This section follows a search through 12 crystals of space group Imm2 for a band gap of 0.474 eV, with a tolerance of 0.100 eV, where each candidate was calculated in turn with PBEsol in GPAW. The geometries were taken from an earlier relaxation with r2SCAN. Each candidate's mean atomic mass, available before the search, appears in the table below.

| candidate | mean atomic mass (u) |
|---|---|
| GaIn2SbAs2 | 95.2 |
| Al2InAsP2 | 50.9 |
| InAu2Sb3 | 145.7 |
| GaIn2SbP2 | 80.5 |
| Ga2InSb3 | 103.3 |
| Al3SbAsP | 51.4 |
| SrCaZr2O6 | 40.6 |
| SrCaTi2O6 | 31.9 |
| Al2GaAsP2 | 43.4 |
| SrCaHf2O6 | 58.1 |
| Al2InSbAs2 | 73.4 |
| Al2GaSb2As | 73.7 |

Since earlier results for crystals of space group Imm2 mostly pair a higher mean atomic mass with a smaller band gap, candidates were chosen with this in mind.

Starting with GaIn2SbP2, the calculation yields 0.250 eV. To raise the value, the search moves to a lower mean atomic mass and takes Al2GaSb2As (73.7 u), which gives 0.522 eV. This is the crystal that was sought, and the search ends here.